## Crystals of space group P2_13: selection of a crystal with a given shear modulus

For 10 crystals of space group P2_13, the task is to find one whose shear modulus equals 58.92 GPa within 4.00 GPa, by calculating the shear modulus of single candidates in UPET with PET-OMat-S.

The table below lists the mean nearest-neighbour distance of the candidates, as determined in earlier calculations.

| candidate | mean nearest-neighbour distance (Å) |
|---|---|
| MnSi | 2.29 |
| PdSi | 2.59 |
| CoGe | 2.38 |
| BeAu | 2.49 |
| FeSi | 2.27 |
| AuSnSb | 2.80 |
| IrSi | 2.47 |
| RhSi | 2.50 |
| RuSi | 2.38 |
| CoSi | 2.31 |

For crystals of space group P2_13, earlier results indicate that the shear modulus is mostly lower where the mean nearest-neighbour distance is larger. The candidates are chosen on this basis.

The search begins with RuSi, giving 86.80 GPa.

As the last result is too high, BeAu, with a larger mean nearest-neighbour distance (2.49 Å), was calculated next and gave 59.57 GPa.

This crystal reproduces 58.92 GPa within the tolerance and is therefore the one that was looked for.